Biaxial strain in its plane required for a given minimum optical phonon frequency of CdSnSeS (single layer)

The aim is to find the biaxial strain in its plane at which CdSnSeS (single layer) has a minimum optical phonon frequency of 54.7 cm⁻¹, within 0.8 cm⁻¹. The minimum optical phonon frequency is calculated with LDA in CP2K 2026.2. The settings at which a run can be performed are -1.6, -0.8, 0, +0.8 and +1.6 %, and no intermediate values are available.

The search starts at 0 %, which gives 59.4 cm⁻¹. This is above the target. One run does not show which direction lowers the value, so a second run is made at -0.8 %. It gives 56.2 cm⁻¹. The direction was right, the step too short. A run at -1.6 % gives 52.1 cm⁻¹. Between -1.6 % and -0.8 % there is no further setting, and the target of 54.7 cm⁻¹ lies between their two results. Neither result is within the tolerance. The best available result is 56.2 cm⁻¹ for -0.8 %. A straight line through both results crosses 54.7 cm⁻¹ at about -1.09 %.